This search seeks the number of layers for which the minimum direct gap of CdCl2 (R-3m) equals 3.457 eV within 0.020 eV. All runs are LDA calculations in VASP. The crystal structures had been relaxed beforehand with a different method, PBE+D3(BJ). Only the settings 1, 2, 3 and 4 layers are available for calculation.

A first calculation at 1 layer gives 3.696 eV. At the starting setting, which lies at one end of the range, the value came out too high. All remaining candidates lie on one side of this setting. Of these, 2 layers was run next. Its result is 3.459 eV. The target is met within the tolerance. The search ends with this run.